## Matching a wanted effective electron mass within crystals that contain nitrogen

Out of 14 crystals that contain nitrogen, we want the one with an effective electron mass of 0.15 mₑ, within 0.03 mₑ. Candidates are calculated in turn with rev-vdW-DF2, using VASP 6.6.1. The atoms sit where a prior PBEsol relaxation put them. Earlier calculations give the band gap of each candidate. The table below lists them.

```
candidate         band gap (eV)
Al2GaN3 (I4/mmm)          2.551
SiGeN2O (Cc)              3.825
ScIn5N6 (Cm)              0.469
ZrSiN2O (Cc)              3.400
ScAlInN3 (P3m1)           1.692
Ge5SnN8 (Pm)              1.496
ScInN2 (Pmmn)             1.764
SiSnN2O (Cc)              2.273
Si3Ge3N8 (Pm)             3.132
Sc2AlIn3N6 (Cm)           1.266
Ca12AsP3N4 (Pm)           1.059
YGa3In2N6 (P31m)          1.052
ScInN2 (R3m)              1.302
GaInC3N6 (R3c)            2.046
```

Among crystals that contain nitrogen, a larger band gap has mostly gone with a larger effective electron mass in earlier results. That guides which candidate we try.

For ScInN2 (Pmmn), the first candidate, the effective electron mass is 0.87 mₑ. That is too high, so the next pick has a smaller band gap: ScIn5N6, at 0.469 eV. It gives 0.09 mₑ. Too low, which points to a larger band gap. YGa3In2N6, at 1.052 eV, gives 0.15 mₑ. The search stops with this crystal, since it is the one we were looking for.